This entry searches for the share of O replaced by S at which the lattice parameter c of CaZrO3 (Pnma) is 5.68 Å, allowing 0.02 Å. SevenNet-l3i5 calculations in SevenNet supply the values. Runs are possible only at the following settings: 0, 16.7, 91.7 and 100 %.

First run: at 16.7 %, the value is 5.74 Å. This is above the target. To see how the value responds, I run at 100 % as well and get 6.56 Å.

That moved away from the target. Going the other way, to 0 %, gives 5.64 Å. The available settings do not allow a result within the tolerance of the target. The two neighbours 0 % and 16.7 % bracket the target of 5.68 Å, but both miss it. The better of them is 0 %, with 5.64 Å. Drawing a straight line between their results, the target is reached at about 6.7 %.